We want to find the pressure that brings the minimum direct gap of RbN3 (P4/mmm) to 4.15 eV, within 0.01 eV. The minimum direct gap is calculated with r2SCAN, using VASP 6.6.1. Only the settings 0, 4, 8 and 12 GPa can be used for the calculations.

The first run, at 4 GPa, gives 4.23 eV. This is too high, and one run alone does not show which way to go, so a second run is made at 12 GPa. It gives 4.15 eV. This meets the tolerance, and no further runs are needed.